# Finding the biaxial strain in the (0001) plane that gives AlGa3O6 (R3) a chosen in-plane stress

Using VASP with PBE, we search for the biaxial strain in the (0001) plane at which the in-plane stress of AlGa3O6 (R3) equals 12.23 GPa to within 1.00 GPa. Only the following settings can be computed: -3, -1.5, +1.5 and +3 %.

At -3 %, the first calculation yields -15.10 GPa. The result is too low. Physics helps with the next choice here: more stretching needs more tensile stress. Following this, we move to -1.5 %, which gives -7.21 GPa. Fitting a straight line to the last two points, we expect the target at roughly +2.2 %. The closest available choice, +1.5 %, yields 6.55 GPa. By a linear estimate through the last two runs, the target lies near +2.7 %. The run at +3 %, the nearest available setting, gives 12.48 GPa. Since this falls within the tolerance, the search ends after four runs.